Which of these 10 crystals that contain germanium has an extinction coefficient at 193 nm of 1.854, give or take 0.060? We go through them one by one, computing the extinction coefficient at 193 nm with PBEsol in VASP.

To start with, this is the band gap of each candidate from earlier calculations:

```
candidate             band gap (eV)
Ca2GeO4 (I4/mmm)               3.22
IrGe (Pnma)                    0.00
Sc2Ge2O7 (C2/m)                4.32
Mg3BeGe4P8 (C2)                0.96
MgGe2SeS2 (I4/mmm)             0.40
Zn2Cu4SiGeSe8 (Amm2)           0.00
CuGeP2 (I-42d)                 0.00
NiGe (Pnma)                    0.00
Li8GeSnO8 (Amm2)               3.21
ZnCu2GeS4 (I-42m)              0.44
```

For crystals that contain germanium, earlier results show that the band gap and the extinction coefficient at 193 nm mostly move in opposite directions, with a larger band gap going along with a lower extinction coefficient at 193 nm, and that guides the search.

We start with Li8GeSnO8, and its extinction coefficient at 193 nm comes out as 0.491.

The value is too low. The next choice is therefore IrGe, which has a smaller band gap of 0.00 eV, and its result is 2.582.

Drawing a straight line through the last two points, the target should sit near a band gap of 1.12 eV. The closest remaining candidate is Mg3BeGe4P8, at 0.96 eV, which gives 2.559.

We were aiming for 1.854, and combining everything computed so far with the rule we searched by, the wanted crystal should have a band gap between 0.96 eV and 3.21 eV. The trouble is that no untried candidate lies in that range. Across three runs, the closest value was 2.559, for Mg3BeGe4P8.